This part of the work searches over share of Sc replaced by Zr for Sc2BC2 (I4/mmm) until its mean nearest-neighbour distance matches 1.802 Å to within 0.002 Å, using PBEsol calculations in VASP. We can carry out the calculations at 0, 25, 50, 75 and 100 %, and at no other settings.

First up is the run at 0 %, which gives 1.776 Å. A value that is too low from the very end of the range narrows things down to one side. Our next run therefore used 50 %, and it returned 1.793 Å. Drawing a straight line through the last two results puts the target near 76 %. We ran the closest available setting, 75 %, and got 1.801 Å. This is close enough to the target of 1.802 Å, and we stop after three runs.